## MgSiAs2O8 (Amm2): finding the right strain along [010] under uniaxial stress for a target density

At which strain along [010] under uniaxial stress does the density of MgSiAs2O8 (Amm2) come to 4.048 g/cm³, give or take 0.004 g/cm³? We answer this with PBEsol runs in VASP 6.6.1. The available settings are limited to -2, -1, 0, +1 and +2 %, and the answer must be sought among these.

The first run, at 0 %, gives 4.026 g/cm³. With the value too low and knowing that stretching a crystal usually lowers its density, we step over to -2 %. That run gives 4.068 g/cm³. From a straight line through the two latest results, the target should be near -1.0 %. At -1 %, the closest option, the result is 4.047 g/cm³. This falls within the tolerance of the target, and the search ends after three runs.